To find which of 13 crystals that contain fluorine reaches a band gap of 1.94 eV (within 0.30 eV), I ran WC in GPAW 26.7.0 on one candidate after another. I took the crystal structures from an earlier relaxation with PBEsol and did not relax them again. The mean atomic mass is already known for every candidate, as listed below.

| candidate | structure | mean atomic mass (u) |
|---|---|---|
| BaCaF4 | R-3m | 42 |
| TlF | rock salt | 112 |
| NaMgF3 | Cmcm | 21 |
| NbAlF8 | Amm2 | 27 |
| SrCaF4 | R-3m | 34 |
| NaCoF3 | Cmcm | 28 |
| NbTlF8 | Amm2 | 45 |
| RbZnF3 | cubic perovskite | 42 |
| HfCuF6 | P-1 | 45 |
| NbGaF8 | Cmmm | 31 |
| Cs2HgBiF6 | Fm-3m | 79 |
| CsBrF6 | R-3 | 41 |
| Rb2HgBiF6 | Fm-3m | 69 |

For crystals that contain fluorine, earlier results show that those with a higher mean atomic mass mostly have a smaller band gap, so I used that to guide the choice.

1. The first run, on RbZnF3, gives 3.68 eV.
2. This is too high, so a crystal with a higher mean atomic mass is next: NbTlF8, with 45 u. It gives 1.72 eV.

So this is the crystal I was looking for.